# Zr3Mo3Si2 (R32): setting the strain normal to the plane through the choice of biaxial strain in the (0001) plane

To find the biaxial strain in the (0001) plane at which Zr3Mo3Si2 (R32) has a strain normal to the plane of -0.78 % (within 0.20 %), I ran a series of PBEsol calculations in VASP 6.6.1. Please keep in mind that only -2, -1, +1 and +2 % can be computed. Intermediate settings are not accessible.

At -1 %, the calculation gives 0.97 %. Because a crystal that is stretched in a plane usually gets thinner across it, and the current value is too high, the appropriate next step is +2 %. The run there gives -1.77 %. Drawing a straight line through the two most recent points puts the target near +0.9 %, so the next run is at +1 %, the closest setting available, and it yields -0.90 %. That is close enough to the target of -0.78 %, and the search concludes after three runs.